Using r2SCAN in VASP, I calculate the density of one candidate at a time, looking among 13 crystals that contain vanadium for a value of 3.3 g/cm³ within 0.2 g/cm³.

Each candidate's mean atomic mass is known in advance. The table gives it.

```
candidate   structure  mean atomic mass (u)
V2WN3           P-62c                  54.6
VRu              Imma                  76.0
Hf3VN4           Imm2                  80.3
TaVCN            Pmm2                  64.5
Ti2VMoN2         Imm2                  45.1
VGaO4            P2/c                  30.8
V3MoO8             Cm                  31.4
Sr2VAlO6        Fm-3m                  34.9
V4Co4Si3Sn      P-43m                  53.5
Ti3Nb2V2N7        R3m                  37.8
V2WMoSi8         Cmm2                  50.5
VPO5             C2/c                  23.1
HfTi4VN6         P3m1                  42.1
```

Earlier results for crystals that contain vanadium show that those with a higher mean atomic mass mostly have a higher density. I use this to guide the choice.

The first candidate is V2WN3, and its density comes out as 9.9 g/cm³. That is too high, so I turn to a crystal with a lower mean atomic mass: VGaO4, at 30.8 u. It gives 5.3 g/cm³. Too high. I pick VPO5, with a lower mean atomic mass of 23.1 u, and get 3.4 g/cm³. That puts it within the tolerance of the target, so this is the crystal sought, found after three runs.